Out of 12 crystals that contain barium, I want one whose minimum direct gap comes to 3.12 eV within 0.10 eV. The calculations use r2SCAN in GPAW 26.7.0, and I do them for one candidate at a time.

Earlier calculations give the formation energy for each candidate, as follows.

\begin{tabular}{lrr}
\hline
candidate & structure & formation energy (eV/atom) \\
\hline
Ba3ZrTi2O9 & Amm2 & -3.445 \\
BaSiF6 & P2/m & -2.851 \\
BaSrTi2O6 & I4mm & -3.394 \\
BaSrHf2O6 & Fm-3m & -3.618 \\
Ba2SrTi3O9 & Amm2 & -3.390 \\
BaTiO3 & P6\_3/mmc & -3.212 \\
BaAl2SnO6 & I-42m & -2.532 \\
Ba2ZnB2O6 & R-3m & -2.696 \\
Ba2MgB2O6 & R-3m & -2.991 \\
BaTiS3 & P3m1 & -1.571 \\
BaSrHgP2 & Cmc2\_1 & -1.022 \\
BaNaZrBiO6 & P4/nmm & -2.413 \\
\hline
\end{tabular}

Earlier results for crystals that contain barium show that those with a higher formation energy mostly have a smaller minimum direct gap. This relation guides the choice among the candidates. Starting with Ba2MgB2O6, I obtain a minimum direct gap of 5.62 eV. The value lies above the target, which points to a higher formation energy. The next candidate is BaTiS3, with −1.571 eV/atom, and it yields 1.02 eV. A straight line through the last two results puts the target at a formation energy of about −2.219 eV/atom. Of the remaining candidates, BaNaZrBiO6 comes nearest (−2.413 eV/atom), and it gives 2.12 eV. That is too low, so the next candidate should have a lower formation energy. I chose BaSiF6, whose formation energy is −2.851 eV/atom. It gives 3.06 eV. The result meets the target value 3.12 eV, so this is the crystal I was looking for.